Our aim was to tune the biaxial strain in the (0001) plane until the density of Ti3Ta3Si2C4 (P3m1) came within 0.01 g/cm³ of 8.86 g/cm³. All runs were done in the unnamed plane-wave code with PBE. Our choice was restricted to the settings we could actually run, which were -1.6, -0.8, 0, +0.8 and +1.6 %.

We started at 0 % and got 8.71 g/cm³. Since stretching a crystal usually lowers its density and our value was too low, it made sense to try -1.6 % next. That run gave 8.86 g/cm³. That is within the tolerance, so the search stops here.